At what pressure is the volume per atom of TiTa2NbN4 (P2/m) equal to 10.141 Å³, within 0.010 Å³? PET-OMAD-S calculations in UPET 0.3.1 give the answer. Runs are possible only at the following settings: 0, 1.5, 3 and 6 GPa.

The search starts at 0 GPa, with a result of 10.241 Å³. So far the result is too high. Because pressure lowers the volume per atom, the search moves to 3 GPa, which gives 10.138 Å³. This meets the target of 10.141 Å³ within the tolerance, and the search ends after two runs.